Searching crystals that contain sulfur for a chosen band gap

Which of 8 crystals that contain sulfur has a band gap of 1.238 eV, within 0.080 eV? We calculate the band gap for one candidate at a time with mBEEF in VASP. The geometries come from an earlier relaxation with HSE06+D3. The table gives the known mean atomic mass of each candidate.

| candidate | structure | mean atomic mass (u) |
|---|---|---|
| CS2 | Pnma | 25 |
| ZrS2 | CdI2 type | 52 |
| V2Pd3S8 | P-3m1 | 52 |
| Mo4Se7S | R3m | 81 |
| CS2 | P4_2/mnm | 25 |
| H2C9S2N2Cl2 | P-1 | 16 |
| H5C9SClO | P-1 | 12 |
| GaS | R-3m | 51 |

Among crystals that contain sulfur, those with a higher mean atomic mass mostly have a smaller band gap, according to earlier results. The search follows this.

1. The first calculation, for H5C9SClO, gives a band gap of 1.542 eV.
2. The value is too high. Next comes H2C9S2N2Cl2, whose mean atomic mass is higher, at 16 u. It gives 1.534 eV.
3. That is too high. So we take a crystal with a higher mean atomic mass: CS2 (Pnma), at 25 u. It gives 3.604 eV.
4. The rule of thumb failed for CS2 (Pnma). Its result is further from the target, so mean atomic mass is not the whole story. The search continues. Since the value is too high, the next candidate has a higher mean atomic mass. That is Mo4Se7S, with 81 u. Its result is 1.205 eV.

That matches the target of 1.238 eV. The search ends here.